**Searching crystals of space group P4/nmm that contain silicon for a set formation energy**

The task was to find, among 10 crystals of space group P4/nmm that contain silicon, one whose formation energy was -0.43 eV/atom within 0.07 eV/atom. Candidates were calculated one at a time with PBE+U in VASP 6.6.1.

Values of volume per atom for all candidates were already available from earlier calculations:

```
candidate,volume per atom (Å³)
LiEuPdSi2,19.45
GdNi8Rh2Si2,12.84
CdCo2SiO5,11.72
MnZn2SiO5,11.37
MnAg2SiO5,12.68
Na2VSiO5,12.17
EuCo4Ni6Si2,12.25
MnCu2SiO5,10.97
Cd2FeSiO5,12.79
GdPt3Si,18.88
```

We relied on a trend seen earlier for crystals of space group P4/nmm that contain silicon, where those with a larger volume per atom mostly also had a higher formation energy.

1. The search began with CdCo2SiO5, at -1.88 eV/atom.
2. This was too low, so the next candidate had a larger volume per atom: GdPt3Si, at 18.88 Å³. It gave -0.81 eV/atom.
3. Too low: the next choice was LiEuPdSi2, whose volume per atom was larger at 19.45 Å³. The result was -0.48 eV/atom.

This was the crystal being looked for, and the search ended there.